Finding the biaxial strain in the (001) plane that gives Sr2MgWO6 (I4/m) a chosen effective electron mass

Which biaxial strain in the (001) plane gives Sr2MgWO6 (I4/m) an effective electron mass of 1.16 mₑ? A deviation of up to 0.01 mₑ is accepted. The effective electron mass is calculated with LDA in GPAW 26.7.0. All crystal structures had been relaxed with PBE before these calculations. Calculations can be done for -3.6, -2.4, -1.2 and 0 % and for no other setting.

At -1.2 %, the result is 1.18 mₑ.

That is too high. One run does not show which way to go, so we try 0 %. This gives 1.16 mₑ. The target is 1.16 mₑ, and this result lies within the tolerance. We stop here.